# Screening crystals of four elements by formation energy

Our goal is a formation energy of -1.044 eV/atom, within 0.100 eV/atom, among 11 crystals of four elements. We run MACE-MPA-0 in MACE on one candidate at a time.

Here are the volumes per atom of the candidates, all from earlier calculations.

```
candidate   structure  volume per atom (Å³)
ScSn2BiO6      P4/mmm                  14.7
Hf2TeSO2         P2_1                  16.8
Sc2ZnGeO6      P4/mmm                  10.8
NaNdBiI        P4/mmm                  34.8
NaLiTa2O6        Amm2                  12.7
Ba3Hf2TaO9     P4/mmm                  14.6
ScInCdC2        P-4m2                  17.5
SrLu2SnO6         R32                  14.8
BaCaAl4Ga4       Cmmm                  21.6
Zr2Hf2SeS7         Cm                  24.2
Zn5CdSe4S2         R3                  23.5
```

Among crystals of four elements, a larger volume per atom mostly goes with a higher formation energy, according to earlier results. That helps us decide which candidate to try.

Our first candidate, ScSn2BiO6, gives a formation energy of -1.609 eV/atom.

Since the result is too low, the next candidate should have a larger volume per atom. We take Hf2TeSO2 (16.8 Å³) and get -2.312 eV/atom.

The result for Hf2TeSO2 breaks the rule of thumb, a reminder that the volume per atom is not the only factor. The search continues. We are below the target. The next crystal, Zr2Hf2SeS7, has a larger volume per atom (24.2 Å³) and gives -1.510 eV/atom.

That is too low, so we move to a crystal with a larger volume per atom: NaNdBiI, at 34.8 Å³. It gives -1.020 eV/atom.

With this result, the crystal we were after has been found.